## Finding the biaxial strain in the (0001) plane at which MgZn3O4 (P3m1) reaches a wanted strain normal to the plane

We look for the biaxial strain in the (0001) plane at which MgZn3O4 (P3m1) has a strain normal to the plane of −1.004 % (to within 0.200 %), using r2SCAN in VASP 6.6.1. Runs can be performed at -2, -1, +1 and +2 %, but not at any intermediate setting.

Starting at −2 %, we obtain 1.994 %. The value we have is too high, and a crystal that is stretched in a plane usually gets thinner across it. This places the next run at −1 %, which returns 1.002 %. A straight line through the last two runs reaches the target at about +1.0 %. The nearest available setting, +1 %, gives −1.079 %. That result meets the target of −1.004 % within the tolerance, and we stop after three runs.